### Volume per atom of MnFeC2O6 (R-3) as a function of biaxial strain in the (0001) plane

The task is to determine the biaxial strain in the (0001) plane at which the volume per atom of MnFeC2O6 (R-3) reaches 10.34 Å³, within 0.02 Å³. This is addressed by calculations with PET-OMat-S in UPET. Only the following settings can be evaluated: -1.5, 0, +1.5 and +3 %.

The search begins at 0 %, which gives 10.49 Å³. At this stage the result is too high. It is known that stretching a crystal usually gives it more volume. The search therefore moves to −1.5 %, where the value is 10.33 Å³. This meets the tolerance, and the search is complete after two runs. Interpolated between the runs, the setting for exactly 10.34 Å³ is about −1.41 %.